Which biaxial strain in the (001) plane gives TiO2 (I4_1/amd) a minimum optical phonon frequency of 152.6 cm⁻¹, within 3.0 cm⁻¹? Calculations with PBEsol, carried out in VASP 6.6.1, settle this. Runs can be carried out at -1, 0, +1 and +2 %, and at no other setting.

A first run at +1 % gives 121.5 cm⁻¹.

The value so far falls short of the target. To find the direction, a second run is made at -1 %, which gives 154.7 cm⁻¹. This result is within the tolerance. No further run is needed.